The question here is which of 13 crystals that contain germanium has a volume per atom of 21.720 Å³, within 0.500 Å³, where the volume per atom is calculated with PBEsol in GPAW one candidate at a time.

Each candidate's mean atomic mass is known in advance, as shown in the following table.

| candidate | mean atomic mass (u) |
|---|---|
| Ti6Si2Ge (P-62m) | 46.22 |
| Si4Ge3SnC8 (R3m) | 34.06 |
| Ge2Sb2Te5 (Cm) | 114.09 |
| Li8SiGeO8 (Amm2) | 15.79 |
| MgGeAsP (I2_12_12_1) | 50.71 |
| HfTiGe2O6 (Fm-3m) | 46.76 |
| Hf2SiGe (Pmc2_1) | 114.42 |
| Ge6TeSe2S3 (P1) | 68.13 |
| Ge2SnS3 (Immm) | 60.02 |
| ZnGeO3 (R-3) | 37.20 |
| SrRhGe3 (I4mm) | 81.68 |
| Si2GeC (I-42d) | 35.20 |
| Ni2Pd4Ge3 (Amm2) | 84.55 |

For crystals that contain germanium, earlier results suggest that the mean atomic mass and the volume per atom mostly rise together, so those with a higher mean atomic mass tend to have a larger volume per atom. This guides the choice. The search begins with Si2GeC, at 14.917 Å³. Because the result is too low, we choose Ge2SnS3 next, whose mean atomic mass of 60.02 u is higher. Its value is 20.523 Å³. A linear estimate based on the last two results points to a mean atomic mass of about 65.32 u. Among the candidates still open, Ge6TeSe2S3 (68.13 u) is nearest, giving 21.527 Å³. This crystal meets the tolerance, and the search closes after three runs.